Calculations with MACE-MPA-0 in MACE, one candidate at a time, are used to find which of 11 crystals that contain indium has a longitudinal speed of sound of 8.004 km/s, within 0.100 km/s. We already know the mean atomic mass of all candidates:

| candidate | mean atomic mass (u) |
|---|---|
| AlGaIn4Sb6 (Pm) | 107 |
| ScGaInN3 (Cm) | 45 |
| LiInS2 (P3m1) | 46 |
| Ga3In5Ir4 (P-43m) | 129 |
| LuSc2InN4 (P2/m) | 54 |
| Sc3In2N5 (R-3m) | 43 |
| Sc3InC (Pm-3m) | 52 |
| ScAl2InO6 (R32) | 31 |
| AlInCoRu (P4mm) | 75 |
| Al2Ga3InN6 (P3m1) | 38 |
| GaIn3Sb2P2 (Amm2) | 90 |

Earlier calculations on crystals that contain indium show that the longitudinal speed of sound mostly decreases as the mean atomic mass increases. This rule, which we apply only to crystals that contain indium, guides the choice. A calculation for Al2Ga3InN6 comes first and yields 7.289 km/s. We are below the target, so we move to ScAl2InO6, with a lower mean atomic mass of 31 u. Its result is 8.014 km/s. This crystal meets the requirement, and we stop here after two runs.